Goal: find the pressure at which ZrMoCN (R3m) has a lattice parameter c of 15.5129 Å, give or take 0.0100 Å. Method: r2SCAN in VASP 6.6.1. For this check, the available settings are 0, 3, 6 and 12 GPa, so the answer has to come from one of those.

Starting point 3 GPa, result 15.4514 Å.
The value so far is too low. Since pressure usually shortens the lattice parameters, the next run goes to 0 GPa, which gives 15.5100 Å.
That meets the target of 15.5129 Å within the tolerance. The search is finished.